The task is to pick out, from 11 crystals that contain titanium, a crystal whose formation energy is −1.96 eV/atom within 0.10 eV/atom. Each candidate is calculated in turn with r2SCAN, using VASP 6.6.1.

Here is the mean nearest-neighbour distance of each candidate, as known from earlier calculations:

```
candidate	structure	mean nearest-neighbour distance (Å)
TiTaSi	P3_212	2.71
Hf2Ti6C5	R-3m	2.14
HfTiTaRuO8	P-1	1.98
La2TiPbO6	R-3	2.11
TiNbSi3Ge	C2	2.56
KLaTi2O6	I-42m	2.09
TiTaVB3	Imm2	2.20
HfTi7S8	P-6m2	2.48
Hf3TiN4	Imm2	2.22
Ti5V	P-62m	2.81
Ti3SnC2	P6_3/mmc	2.26
```

In earlier results for crystals that contain titanium, the ones with a larger mean nearest-neighbour distance were mostly also the ones with a higher formation energy, and that guided the order of the search. Starting with TiTaSi, the result was −0.41 eV/atom. Since the result is above the target, I moved to a smaller mean nearest-neighbour distance and took Ti3SnC2 (2.26 Å), which gave −0.93 eV/atom. The result lies above the target. The next candidate was HfTiTaRuO8, with a smaller mean nearest-neighbour distance of 1.98 Å, and it gave −2.89 eV/atom. A straight line through the last two results puts the target at a mean nearest-neighbour distance of about 2.11 Å. Of the candidates left, La2TiPbO6 comes nearest, at 2.11 Å, and it gave −3.10 eV/atom. Against the rule of thumb, La2TiPbO6 took the result further from the target. So the mean nearest-neighbour distance is only part of the picture, and the search continues. Since the result is below the target, I moved to a larger mean nearest-neighbour distance and took Hf3TiN4 (2.22 Å), which gave −1.92 eV/atom. Since that is close enough to −1.96 eV/atom, this crystal is the one the search was meant to find, and the search ends after five runs.